# Finding the right maximum zone-centre phonon frequency without LO shift among crystals of three elements

Task: among 14 crystals of three elements, find one with a maximum zone-centre phonon frequency without LO shift of 379.39 cm⁻¹ to within 20.00 cm⁻¹. Candidates are calculated one after another with MACE-MPA-0 in MACE. Each candidate's mean nearest-neighbour distance is known from previous calculations and listed below.

```
candidate	mean nearest-neighbour distance (Å)
Fe3Co2Pd (P-3m1)	2.4627
Al6Cu5Ir (Pmmm)	2.5777
WGeC2 (R3m)	1.9801
BaNb2O6 (P4/mmm)	2.0998
SrSnPb (P6_3/mmc)	3.1521
NbMoB4 (Pmmm)	1.9976
Al2CoIr (P4/mmm)	2.5202
Zn2TeSe (P2)	2.5714
NiPdSi4 (R-3m)	2.4024
Hf5CN4 (R-3m)	2.2642
ZrW4N5 (I4/m)	2.1231
Co3Ru2W (P3m1)	2.5426
AlAuSe2 (P3m1)	2.4553
YNbO4 (P2_1)	2.0366
```

Among crystals of three elements, a larger mean nearest-neighbour distance mostly goes with a lower maximum zone-centre phonon frequency without LO shift in earlier results. We use that to guide the choice.

First candidate: WGeC2, with a maximum zone-centre phonon frequency without LO shift of 570.56 cm⁻¹. The last result is above the target, so the search moves to a larger mean nearest-neighbour distance. Hf5CN4, with 2.2642 Å, gives 500.78 cm⁻¹. Since the value exceeds the target, the next candidate is AlAuSe2, whose mean nearest-neighbour distance is larger at 2.4553 Å. Its result is 375.18 cm⁻¹. That matches 379.39 cm⁻¹ within the tolerance, so this is our crystal.